The target is a minimum direct gap of 1.16 eV, with a tolerance of 0.05 eV, among 11 crystals of space group Imm2. Each candidate is calculated separately with HSEsol in the unnamed plane-wave code. These runs start from structures that had already been relaxed with PBEsol.

Here is the mean atomic mass for all candidates, which was known beforehand.

| candidate | mean atomic mass (u) |
|---|---|
| Al2In3As5 | 77 |
| Ga3Sb2P | 81 |
| Ge3Sn3N8 | 49 |
| TaNbN2 | 75 |
| Zn3SeS2 | 57 |
| Al2In3N5 | 47 |
| GaIn2P3 | 65 |
| AlGa2SbP2 | 58 |
| Al2In3Sb5 | 101 |
| Ga3As2P | 65 |
| Al2In3P5 | 55 |

Among crystals of space group Imm2, a higher mean atomic mass has mostly gone with a smaller minimum direct gap in earlier results, so the next candidate is chosen accordingly.

The first candidate is Ge3Sn3N8, with a minimum direct gap of 1.65 eV. The last result lies above the target. Going to a higher mean atomic mass, the choice is GaIn2P3 with 65 u, giving 1.67 eV. The result for GaIn2P3 moved away from the target, against the rule of thumb, so the mean atomic mass is not all that matters here. The search goes on. To bring the value down, the next candidate has a higher mean atomic mass: Al2In3As5 (77 u). The result is 1.20 eV. With this result inside the tolerance, the search is complete after three runs.